Setting share of P replaced by As to obtain a target volume per atom for NaPH6 (R-3m)

For NaPH6 (R-3m), the share of P replaced by As was sought at which the volume per atom equalled 9.336 Å³ to within 0.040 Å³. The runs used PBE in GPAW. Calculations could be carried out only at 0, 33.3, 66.7 and 100 %.

At 33.3 %, the first run gave 9.066 Å³.

As the value fell short of the target and one run could not show the direction, a second run was made at 100 %. It returned 9.536 Å³.

A straight line through the last two runs reached the target at about 72 %. The nearest setting available was 66.7 %, which gave 9.314 Å³.

This was within the tolerance of the target, and the search ended after three runs.